An effective electron mass of 0.37 mₑ, within 0.01 mₑ, is wanted from one of 11 crystals that contain cadmium. Calculations with PBEsol+D3 in SIESTA test the candidates one after another.

The table below shows the band gap of each candidate, as found in earlier calculations.

| candidate | structure | band gap (eV) |
|---|---|---|
| MgZnCdS3 | P3m1 | 1.87 |
| Cd4Te3S | Pmm2 | 0.62 |
| Mg3Cd4Te6Se | Cm | 1.43 |
| Zn3CdSe2S2 | Cmm2 | 1.46 |
| Cd2PbS3 | I-4m2 | 1.33 |
| MgCdCl4 | P2/m | 3.82 |
| Cd5TeSe2S2 | I-4m2 | 0.64 |
| CdSnO3 | R3c | 0.54 |
| CdSnO3 | R-3 | 0.85 |
| ZnCd4HgTe6 | Pm | 0.60 |
| ZnCd3SeS3 | R3m | 1.26 |

In crystals that contain cadmium, a larger band gap tends to come with a larger effective electron mass. Earlier results show this, and it steers the next pick.

1. We start with CdSnO3 (R-3), which gives 0.15 mₑ.
2. The result falls short of the target, so a larger band gap is needed. MgCdCl4 has 3.82 eV and gives 0.37 mₑ.

That matches the target of 0.37 mₑ. The search ends here.